Finding the biaxial strain in the (010) plane that gives Mn3Ga2Fe3 (Amm2) a chosen in-plane stress

For Mn3Ga2Fe3 (Amm2), the in-plane stress should reach -3.099 GPa, give or take 0.200 GPa. The setting varied is the biaxial strain in the (010) plane, and each run uses SevenNet-0 in SevenNet 0.13.0. Runs are available only at the following settings: -3, -1.5, +1.5 and +3 %.

The search starts at -3 %, which gives -3.642 GPa.

At this point the value is too low. We know that more stretching needs more tensile stress. Following that, the next choice is +1.5 %, and the result is 2.580 GPa.

The target sits between what -3 % and +1.5 % give, so the run at -1.5 % comes next and yields -2.410 GPa.

The search ends without a match. Settings -3 % and -1.5 % are neighbours, and the target of -3.099 GPa falls between their results, yet both miss the tolerance. The nearer one is -3 %, which gives -3.642 GPa. Drawing a straight line between the two results puts -3.099 GPa at roughly -2.3 %.